The question is what share of Mg replaced by Zn brings the band gap of MgSiO3 (C2/c) to 5.8 eV, give or take 0.1 eV. It is settled by HSE06@PBE calculations in GPAW 26.7.0. The structures had been relaxed beforehand with PBEsol. The choice is restricted to 0, 25, 50, 75 and 100 %.

A first run is made at 0 %. It gives 6.5 eV. 25 % comes next and gives 6.1 eV. The opening run, made at the end of the range, came out too high, which left only one direction to search. A straight line through the two latest points meets the target at roughly 44 %. Next is 50 %, the nearest available, giving 6.0 eV. Still short of the target, so the search continues in the same direction to 75 %, giving 5.8 eV. That meets the target: at 75 % the value is 5.8 eV, against 5.8 eV, after four runs.

Each run is listed below in the order it was done.

| share replaced (%) | band gap (eV) |
|---|---|
| 0 | 6.5 |
| 25 | 6.1 |
| 50 | 6.0 |
| 75 | 5.8 |